I want to know at which biaxial strain in the (001) plane the band gap of CuInS2 (I-42d) comes to 0.458 eV, within 0.005 eV. To find out, I run evGW0@r2SCAN calculations in VASP 6.6.1. All structures come from an earlier relaxation with HSE06. For this question, I am limited to 0, +1, +2 and +3 %.

My first run is at 0 %. The result is 0.518 eV. My first run used a setting at the end of the range, and its value came out too high. Only settings on one side remain, so I try +1 % next, which gives 0.481 eV. The linear estimate from the last two runs puts the target at about +1.6 %. The nearest setting I can use is +2 %, and there I get 0.455 eV. This result lies within the tolerance of the target value, so no further run is needed.